# Finding a target ionisation energy within films that contain silicon

We search 10 films that contain silicon for one with an ionisation energy of 4.49 eV to within 0.07 eV. Candidates are calculated one after another using LDA in GPAW.

As a starting point, the table below gives the band gap of each candidate, taken from earlier calculations.

```json
[
  {"candidate": "Si6PN5O3(110)", "crystal structure": "–", "film": "14 Å, P at the surface", "band gap (eV)": 1.9},
  {"candidate": "SiGeN2O(010)", "crystal structure": "Cc", "film": "5.6 Å", "band gap (eV)": 2.0},
  {"candidate": "SiC(110)", "crystal structure": "zinc blende", "film": "9.2 Å, H-capped", "band gap (eV)": 1.9},
  {"candidate": "Si2GeSnC2(11-20)", "crystal structure": "P3m1", "film": "3.5 Å", "band gap (eV)": 0.6},
  {"candidate": "SiGe2(100)", "crystal structure": "Pmn2_1", "film": "3.9 Å, H-capped", "band gap (eV)": 2.0},
  {"candidate": "SiGe3(11-20)", "crystal structure": "R3m", "film": "9.8 Å, H-capped", "band gap (eV)": 0.9},
  {"candidate": "Si3N4(0001)", "crystal structure": "–", "film": "7 Å, N at the surface", "band gap (eV)": 1.9},
  {"candidate": "SiGe2Sn(11-20)", "crystal structure": "P3m1", "film": "6.1 Å, H-capped", "band gap (eV)": 1.8},
  {"candidate": "MgSiO3(001)", "crystal structure": "Pnma", "film": "7.1 Å", "band gap (eV)": 3.5},
  {"candidate": "Si3Ge(11-20)", "crystal structure": "P3m1", "film": "7.7 Å, H-capped", "band gap (eV)": 1.5}
]
```

For films that contain silicon, earlier results indicate that the ionisation energy is mostly higher when the band gap is larger. The search makes use of this.

The first candidate is SiC(110), with an ionisation energy of 5.26 eV. This is too high, so a crystal with a smaller band gap comes next: SiGe3(11-20), whose band gap is 0.9 eV. It gives 4.53 eV. No further crystals need to be examined, since this one meets the target within the tolerance.